Goal: find the biaxial strain in the (001) plane that gives Si2SnC3 (I-4m2) a volume per atom of 12.291 Å³, to within 0.030 Å³. Each run is a MACE-MPA-0+D3(BJ) calculation in MACE. We can only run the calculations at -2.4, -1.2, 0, +1.2 and +2.4 %.

A first calculation at -2.4 % returns 11.684 Å³. Because stretching a crystal usually gives it more volume, a result that is too low calls for a move toward -1.2 %. That run gives 11.836 Å³. A linear estimate from the last two runs points to about +2.4 %. We run the nearest setting, +2.4 %, and get 12.287 Å³. The value is close enough. The search ends after three runs.